### Finding the isotropic strain that gives BeS (zinc blende) a wanted band gap

The question is which isotropic strain gives BeS (zinc blende) a band gap of 3.64 eV, allowing a deviation of 0.01 eV. I answer it with the unnamed code, at the r2SCAN level. For this question I am restricted to runs at 0, +0.5, +1, +1.5, +2, +2.5 and +3 %.

I start at 0 % and obtain 3.59 eV. The first run used a setting at one end of the available range, and its result was too low. Only the settings on one side of it are left, so I run +0.5 % next. It gives 3.62 eV. On a straight line through the last two runs the target lies at about +0.83 %, so I go to +1 %, the nearest setting on offer. It gives 3.65 eV. This meets the target of 3.64 eV within the tolerance, so no further run is needed.